Which of 11 films that contain lead has an electron affinity of 3.40 eV, within 0.04 eV? To answer this, we calculate the electron affinity of one candidate after another with PBE in Quantum ESPRESSO. Earlier calculations provide the band gap for every candidate. These values are collected below.

| candidate | crystal structure | film | band gap (eV) |
|---|---|---|---|
| SnPbTe2(110) | P4/mmm | 16.2 Å | 0.35 |
| Pb5Se2S3(100) | Imm2 | 6.4 Å | 0.72 |
| Pb3Te2S(10-10) | P-3m1 | 11.7 Å | 0.42 |
| SnPbTeSe(11-20) | R3m | 6.7 Å | 0.48 |
| Pb2ClOF(110) | Cmme | 8.0 Å | 2.52 |
| Pb3SeS2(11-20) | P-3m1 | 8.6 Å | 1.34 |
| Pb5TeS4(010) | C2/m | 8.6 Å | 1.31 |
| Sn4PbTe2S3(11-20) | R3m | 8.6 Å | 0.96 |
| SnPb2TeS2(11-20) | P3m1 | 6.5 Å | 0.53 |
| BaSn2PbO6(100) | I-42m | 5.8 Å | 1.99 |
| PbSe(110) | rock salt | 17.6 Å | 0.83 |

The choice is guided by a tendency seen in earlier results for films that contain lead: a larger band gap mostly goes with a smaller electron affinity.

1. Starting with Pb2ClOF(110), we obtain 2.98 eV.
2. The value lies below the target, which points to a crystal with a smaller band gap. For BaSn2PbO6(100), with 1.99 eV, the result is 2.93 eV.
3. The result for BaSn2PbO6(100) has moved away from the target, contrary to the rule of thumb. Evidently the band gap is not all that determines the outcome. The search continues. Since the value is too low, the next candidate should have a smaller band gap. We choose Pb3SeS2(11-20) (1.34 eV), which gives 3.33 eV.
4. A linear estimate from the last two results places the target near a band gap of 1.23 eV. The closest remaining candidate is Pb5TeS4(010), with 1.31 eV. It yields 3.41 eV.

The result matches the target of 3.40 eV within the tolerance, so this is the crystal we were looking for.